# How the biaxial strain in the (0001) plane was adjusted to set the band gap of BaSrTi2O6 (R3m)

In this example we wanted to know at which biaxial strain in the (0001) plane the band gap of BaSrTi2O6 (R3m) reached 2.339 eV, within 0.009 eV. We answered this with optB88-vdW calculations in SIESTA. As a first step, done beforehand, the crystal structures had been relaxed with PBE. We restricted ourselves to -2.4, -1.6, -0.8 and 0 %, because no calculations could be carried out at any other setting.

We started at 0 % and got 2.364 eV. We had started at one end of the range, and the result there was already too high. Because no setting lay further out on that side, the search could only continue in the other direction. The next run used -1.6 % and returned 2.264 eV. The runs at -1.6 % and 0 % bracketed the target. We picked -0.8 % between them and got 2.318 eV. No available setting gave a value within the tolerance. The target of 2.339 eV was between the results for -0.8 % and 0 %, and since these two were neighbours, there was nothing left to test between them. We recorded -0.8 % as the closest, with 2.318 eV, and noted that a straight line between the two results crossed the target at about -0.43 %.